Here are 11 crystals of four elements. We want one whose minimum direct gap comes to 2.38 eV, within 0.10 eV. Candidates are calculated one after another with LDA in GPAW 26.7.0. A separate method, r2SCAN, was used to relax the structures first. Each candidate comes with a known mean atomic mass:

| candidate | structure | mean atomic mass (u) |
|---|---|---|
| Cs2PtBr3F3 | Fmm2 | 84.18 |
| MgCdHgS3 | P3m1 | 72.25 |
| Zn2BeSe2S | Imm2 | 54.96 |
| Sr2HfTiO6 | Pmm2 | 49.76 |
| Y3ScIn2N6 | Pmmm | 52.11 |
| AlInAsP | P3m1 | 61.92 |
| Ba3Ti2SnO9 | Cmmm | 51.36 |
| Ga3AsP2O12 | C2 | 29.89 |
| Al3AuAs2Se2 | P-4m2 | 73.21 |
| Na2MgC2O6 | R-3 | 17.30 |
| TaNbAl2O8 | P2 | 37.98 |

Past calculations on crystals of four elements point to a trend. A higher mean atomic mass mostly comes with a smaller minimum direct gap. This guides the choice of candidates. First up is Zn2BeSe2S, with a result of 1.87 eV. The result is too low. The next pick is Sr2HfTiO6, with a lower mean atomic mass of 49.76 u. It returns 2.57 eV. A linear estimate from the last two results points to a mean atomic mass near 51.17 u. The closest remaining candidate is Ba3Ti2SnO9, with 51.36 u. Its result is 2.34 eV. The result falls within the tolerance. This is the crystal the search set out to find.